# Finding the biaxial strain in the (111) plane that gives Sc2Ge2O7 (Fd-3m) a chosen in-plane stress

Calculations with rigid-ion Morse in LAMMPS are used to find the biaxial strain in the (111) plane at which the in-plane stress of Sc2Ge2O7 (Fd-3m) comes to -5.127 GPa, within 0.400 GPa. Runs are possible at -1.6, -0.8, +0.8 and +1.6 %, and not at any setting in between.

A first run is made at +0.8 %. It gives 2.150 GPa. Here the value is too high, and more stretching needs more tensile stress. This points to -1.6 % as the next setting, which yields -4.862 GPa. This is within the tolerance of the target, so the search ends after two runs.